For Bi2Te2Se (single layer), we want the biaxial strain in its plane that gives a minimum direct gap of 1.13 eV within 0.01 eV. Calculations with WC in PySCF 2.15.1 settle this. The structures used here come from an earlier relaxation with PBE. Only the settings 0, +1, +2 and +3 % are available for runs.

Starting at 0 %, we get 1.21 eV. Since the first run already used a setting at the edge of the range and gave too high a value, only one direction is left. The run with +2 % gives 1.13 eV. At +2 %, the result of 1.13 eV meets the target of 1.13 eV, after two runs.